Among 12 crystals that contain arsenic, one with an effective electron mass of 0.34 mₑ, within 0.01 mₑ, is sought. Candidates are calculated one at a time with PBEsol in GPAW 26.7.0.

Earlier calculations give the band gap of each candidate, as listed below.

```
candidate      structure  band gap (eV)
Al3GaIn4As8        I-4m2            0.4
TaAsO4              Cmmm            0.8
Al8Sb4AsP3         I-4m2            0.6
Ga5InAs3P3            Pm            0.6
Mg4As2Te           P-6m2            0.7
Mg4As2Se           P-6m2            0.6
AlGa8InAs10          P-4            0.4
Ca3AsN             Pm-3m            0.7
MgCdAs2O7             C2            2.3
Al5GaIn2As8         Imm2            0.7
ScAsO4               I-4            4.5
Cd4Si3GeAs4P4         P1            0.9
```

Among crystals that contain arsenic, a larger band gap mostly goes with a larger effective electron mass, according to earlier results. The choice of candidate follows this.

TaAsO4 comes first. Its effective electron mass is 0.32 mₑ. Too low, so the search moves to a larger band gap. Cd4Si3GeAs4P4, at 0.9 eV, gives 0.09 mₑ. Contrary to the rule of thumb, Cd4Si3GeAs4P4 lands further from the target. Band gap alone does not decide the outcome, and the search continues. Since the value is too low, MgCdAs2O7 follows, with its larger band gap of 2.3 eV. The result is 0.34 mₑ. Its result matches the target of 0.34 mₑ within the tolerance, and the search stops after three runs.